**Finding a target formation energy among crystals that contain germanium**

Calculations in VASP 6.6.1 with PBE+U give the formation energy of one candidate at a time. The search covers 15 crystals that contain germanium. The target is −2.11 eV/atom, within 0.07 eV/atom.

Known beforehand is the mean atomic mass of each candidate:

```
candidate     structure  mean atomic mass (u)
MnTlGe2O6          C2/c                  50.1
Eu2YSi2Ge3         Fdd2                  83.4
EuIr3Ge7           R-3c                 112.5
K2Co2Ge2O7         Ama2                  34.9
Li2Mn2Ge2O7        Ama2                  29.3
Cs2VGe3O9        P6_3/m                  45.2
EuTiGe2            Cmmm                  86.3
V2GeO5           Cmc2_1                  31.8
MnNi3Ge2O8       Pmc2_1                  36.0
VNi4GeO8           Imm2                  34.7
EuPtGe2            Immm                 123.1
MnAg2GeO5        P4/nmm                  47.0
Gd3CoGe2           Pnma                 112.7
Eu3Al2Ge4O14       P321                  44.5
Na2Mn3Ge5O14        P-1                  33.2
```

Earlier results for crystals that contain germanium show a trend. Those with a higher mean atomic mass mostly have a higher formation energy. This guides the choice.

The search begins with VNi4GeO8. It gives −1.71 eV/atom. The value is above the target. Next is Li2Mn2Ge2O7, with a lower mean atomic mass of 29.3 u. It gives −2.13 eV/atom. With −2.13 eV/atom, Li2Mn2Ge2O7 meets the target. In total, two runs were made.